## In search of the right biaxial strain in the (001) plane: the density of Ba2CaB2O6 (C2/m)

The aim here is to find the biaxial strain in the (001) plane at which Ba2CaB2O6 (C2/m) attains a density of 4.88 g/cm³, to within 0.01 g/cm³. The answer comes from calculations with PET-OMAD-S, run in UPET. Calculations are available only at the following settings: -3, -2, -1 and 0 %.

A first calculation at 0 % yields 4.81 g/cm³. It is well established that stretching a crystal usually lowers its density. As the current result was too low, the setting -1 % was the sensible next choice, and it returned 4.85 g/cm³. Drawing a straight line through the last two points places the target near -1.8 %. The run is made at -2 %, the nearest possible setting, and returns 4.88 g/cm³. The result falls within the tolerance, which concludes the search.